We looked for the thickness of a film with (010) faces that brings the work function of TaWMoP3 (Amm2) to 4.517 eV, with a tolerance of 0.001 eV, using PBEsol in the unnamed plane-wave code. The calculations could be done at 4.9, 6.5, 8.1 and 9.7 Å only.

The run at 6.5 Å comes out at 4.550 eV.

Since this is too high and we do not yet know which way the value changes, we also ran 8.1 Å, which gives 4.517 eV. We stopped here, since this result is within the tolerance. In total the search took two runs.